A mean nearest-neighbour distance of 2.329 Å, within 0.003 Å, was sought for MgSiAs2 (I-42d) by varying the thickness of a film with (110) faces. All runs were performed with r2SCAN in VASP. Only the values 4.2, 6.3, 8.4 and 10.5 Å can be sampled in the calculations.

A first run was made at 8.4 Å and gave 2.380 Å.

The result exceeds the target. Since one run cannot indicate the direction, a further run was made at 6.3 Å, which yielded 2.376 Å.

The direction proved correct but the step too small, and a further run at 4.2 Å gave 2.329 Å.

With this, the target was reached to within the tolerance after three runs in total.